We want to find the strain along [001] under uniaxial stress at which the density of TiV2W3N6 (Imm2) reaches 11.47 g/cm³, within 0.02 g/cm³. To answer this, we run calculations with r2SCAN in VASP. Our runs are limited to the settings -3, -1.5, 0, +1.5 and +3 %.

We start at 0 % and obtain 11.37 g/cm³. The current value is too low, and stretching a crystal usually lowers its density. The next setting is therefore -1.5 %. It returns 11.47 g/cm³. The search stops here, with two runs in total, because this value matches 11.47 g/cm³ closely enough.